## Progress on finding the pressure that gives Ti (P6/mmm) the wanted Fermi velocity

At what pressure does the Fermi velocity of Ti (P6/mmm) come to 2.31 ×10⁵ m/s, within 0.01 ×10⁵ m/s? To answer this, we ran calculations with PBE in Quantum ESPRESSO at a sequence of settings. Only the settings 0, 2, 4 and 8 GPa were available for runs, and no values between them have been computed.

The search opened with a run at 0 GPa, which gave 2.21 ×10⁵ m/s. Since the first result was too low and had come from a setting at the edge of the range, every remaining candidate lay on a single side of it. The search moved to 4 GPa, and this run gave 2.31 ×10⁵ m/s. Since this is within the tolerance, the search was complete.